### Which of the crystals that contain gold has the longitudinal speed of sound I want?

Among 12 crystals that contain gold I want to find one with a longitudinal speed of sound of 1.72 km/s, within 0.07 km/s. The longitudinal speed of sound is computed with PBE in GPAW 26.7.0 for one candidate after another.

For each candidate the volume per atom is already available from earlier calculations. I list them here.

```json
[
  {"candidate": "AuPt (WC type)", "volume per atom (Å³)": 16.88},
  {"candidate": "MgAuSn (half-Heusler)", "volume per atom (Å³)": 22.93},
  {"candidate": "BaAuBi (P6_3/mmc)", "volume per atom (Å³)": 33.92},
  {"candidate": "Ba2AgAuBi2 (P-3m1)", "volume per atom (Å³)": 34.03},
  {"candidate": "LuAu (CsCl type)", "volume per atom (Å³)": 22.11},
  {"candidate": "Ag3Au (Cu3Au type)", "volume per atom (Å³)": 17.85},
  {"candidate": "ZnAlAu (half-Heusler)", "volume per atom (Å³)": 18.76},
  {"candidate": "LaAu3 (P4/mmm)", "volume per atom (Å³)": 23.14},
  {"candidate": "AgAu (R-3m)", "volume per atom (Å³)": 17.97},
  {"candidate": "Al2Au (antifluorite)", "volume per atom (Å³)": 18.62},
  {"candidate": "CsRbAu2 (Heusler)", "volume per atom (Å³)": 39.67},
  {"candidate": "Nb6AuPt (Pm-3)", "volume per atom (Å³)": 17.64}
]
```

I rely on a pattern seen earlier for crystals that contain gold: those with a larger volume per atom mostly show a lower longitudinal speed of sound.

For Al2Au, the first candidate, I find 4.57 km/s.

Too high, then. I move to Ba2AgAuBi2, whose volume per atom is larger at 34.03 Å³, and get 2.81 km/s.

Since the value lies above the target, I choose a crystal with a larger volume per atom. This is CsRbAu2 (39.67 Å³), which gives 1.73 km/s.

This is near enough to 1.72 km/s, and I take this crystal as the one sought.